The density of Si2Ge3Sn (C222) should come to 4.49 g/cm³, within 0.01 g/cm³. I searched for the biaxial strain in the (001) plane that does this, using GFN1-xTB in tblite. Keep in mind that the settings are limited to -2, -1, 0, +1 and +2 %.

First I tried 0 %. The result was 4.45 g/cm³.

The value so far is too low. We know that stretching a crystal usually lowers its density. So I tried -1 % next. It gives 4.49 g/cm³. This lies within the tolerance of the target. The search took two runs.